Goal: find among 9 crystals that contain hafnium one with a longitudinal speed of sound of 5.499 km/s within 0.080 km/s. Candidates are calculated one after another using MACE-MPA-0 in MACE. For each candidate, the volume per atom is already known from earlier calculations. The values are:

```
candidate           volume per atom (Å³)
Sr2HfTaO6 (P4/mmm)                  13.8
Hf2ZnHgO6 (R3)                      13.0
HfTa2WC4 (R3m)                      11.2
Hf2AlC (Imm2)                       15.6
ZrHfGe2O8 (I-4)                     10.7
Hf2TiWN4 (P2/m)                     10.8
HfGeO4 (I4_1md)                     11.2
Sr3HfTa2O9 (Cmmm)                   13.7
ZrHfSiB (P4/mmm)                    16.9
```

Known trend for crystals that contain hafnium: as volume per atom rises, longitudinal speed of sound mostly falls. The choice of candidates follows this.

Starting candidate: ZrHfGe2O8, with 6.869 km/s.

Too high. So the next pick has a larger volume per atom. Sr2HfTaO6, with 13.8 Å³, gives 5.941 km/s.

Drawing a straight line through the last two results gives a volume per atom of about 15.3 Å³. Hf2AlC, at 15.6 Å³, is the nearest candidate left. Its result is 4.612 km/s.

End of search. The volume per atom of the wanted crystal should be between 13.8 Å³ and 15.6 Å³. That estimate rests on the results and on the search rule. No untried candidate falls in this range. The closest result came from Sr2HfTaO6: 5.941 km/s. Total: three runs.